Among 11 crystals of space group Amm2 that contain sulfur, the workflow searches for one with an effective electron mass of 0.22 mₑ within 0.03 mₑ. The effective electron mass is obtained from PBEsol calculations in VASP, one candidate at a time. The table below lists the band gap of each candidate, taken from earlier calculations.

```
candidate    band gap (eV)
Mg4Te2SeS              1.7
Cs5KS6                 1.5
Zn3CdS2O2              0.8
Sc3BiS2O4              1.6
SrCdS2O8               3.0
MgZnCd2S4              1.8
Mg2CdHgSeS3            1.1
ScBi3S2O4              1.5
Y3BiS2O4               2.3
Mg3CdSeS3              1.9
ZnCd2HgS4              0.6
```

Among crystals of space group Amm2 that contain sulfur, a larger band gap has mostly gone with a larger effective electron mass in earlier results. This trend guides the choice of candidates.

Starting with MgZnCd2S4, the calculated effective electron mass is 0.18 mₑ. Because the value is too low, the search turns to Mg3CdSeS3, which has a larger band gap (1.9 eV). The calculation gives 0.20 mₑ. This crystal is the one that was looked for, so the search ends here.